Among 10 films that contain aluminium, the one with a band gap of 4.6 eV, within 0.1 eV, is sought. The band gap is calculated for one candidate at a time with LDA in CP2K 2026.2. Earlier calculations provide the mean nearest-neighbour distance of every candidate, as summarised in the table below.

| candidate | crystal structure | film | mean nearest-neighbour distance (Å) |
|---|---|---|---|
| Al2In(11-20) | CdI2 type | 6.0 Å | 2.81 |
| AlInAs2(11-20) | P3m1 | 8.3 Å | 2.47 |
| ZnAlPS(11-20) | – | 13 Å, P at the surface | 2.29 |
| TiAl4(100) | C2/m | 10.9 Å | 2.68 |
| AlNi4Si3(001) | – | 11 Å, Al at the surface | 2.25 |
| Al4Ni3(001) | C2/m | 13.6 Å | 2.35 |
| AlIn2As3(001) | – | 8 Å, In at the surface | 2.65 |
| Al2O3(100) | C2/m | 11.5 Å | 1.77 |
| ScZnAlO4(11-20) | R3m | 4.9 Å | 1.83 |
| Al5InO9(0001) | – | 13 Å, In at the surface | 1.84 |

In earlier results for films that contain aluminium, the mean nearest-neighbour distance and the band gap mostly change in opposite directions. This relation, limited to films that contain aluminium, served as a guide in the search.

A first calculation is performed for AlNi4Si3(001) and yields a band gap of 0.0 eV. A crystal with a smaller mean nearest-neighbour distance is required because the result lies below the target. Al2O3(100), with a mean nearest-neighbour distance of 1.77 Å, is calculated next and gives 4.6 eV. This crystal is thus the one sought, and no further candidates were calculated. In total, two runs were made.